Using PBEsol in VASP, I searched for the thickness of a film with (110) faces at which TlBr (rock salt) has a minimum direct gap of 2.689 eV, with a tolerance of 0.060 eV. In practice, runs were possible at the following settings and no others: 4.6, 9.3, 13.9 and 18.6 Å.

The search began with a run at 4.6 Å, giving 3.436 eV. The first run used the setting at one end of the available range, and the value it gave was too high. This meant that only the settings on one side of it were left to try, so the next run used 13.9 Å, which gave 2.356 eV.

The target is bracketed by the runs at 4.6 Å and 13.9 Å, and the run at 9.3 Å, in between, gives 2.690 eV. This lies close enough to the target of 2.689 eV, and the search was therefore stopped after three runs.